## Crystals that contain molybdenum screened for a given formation energy

The question is which of 11 crystals that contain molybdenum has a formation energy of -0.6135 eV/atom, within 0.0300 eV/atom. The formation energy is calculated for one candidate at a time with PET-OMAD-S in UPET 0.3.1. The candidates are listed with their known mean atomic mass.

```
candidate    structure  mean atomic mass (u)
TiMo3             R-3m                 83.93
ZrHf2MoSi8        C222                 64.07
TiAlMo2         P4/mmm                 66.69
AlPtMo6           Pm-3                 99.72
Ru2MoSi4Ge2         Cm                 61.74
W5Mo              Cmmm                169.19
WMo5N6            C2/m                 62.30
Ti4Mo4C5            Cm                 48.87
ZrMoSnC           Pmm2                 79.47
ReMo2             Fmmm                126.04
TiMoC            I-4m2                 51.94
```

The candidates were chosen with the help of a trend seen in earlier results for crystals that contain molybdenum: where the mean atomic mass is higher, the formation energy is mostly higher as well.

The search is started with AlPtMo6. Its formation energy is found to be -0.2185 eV/atom. Too high a value is found, so the search moves to a lower mean atomic mass. For WMo5N6, with 62.30 u, -0.5885 eV/atom is obtained. This crystal matches the target of -0.6135 eV/atom within the tolerance and is taken as the result of the search.